The question for NbW3Se8 (Imm2) is at which pressure its mean nearest-neighbour distance reaches 2.542 Å, within 0.001 Å. I am answering it with PBE+D3(BJ) calculations in VASP. Runs are possible only at 0, 2, 4 and 6 GPa, so the answer has to come from these settings.

At 6 GPa I get 2.521 Å.

The value so far was too low. Since pressure usually brings the atoms closer together, I moved to 2 GPa, on the side this points to, and obtained 2.534 Å.

From a straight line through the two most recent points, the target should be near -0.5 GPa. Running at 0 GPa, the closest available setting, gives 2.542 Å.

Since this is within the tolerance, no further runs were needed.

For reference, here are the runs from this report in the order in which I carried them out.

| pressure (GPa) | mean nearest-neighbour distance (Å) |
|---|---|
| 6 | 2.521 |
| 2 | 2.534 |
| 0 | 2.542 |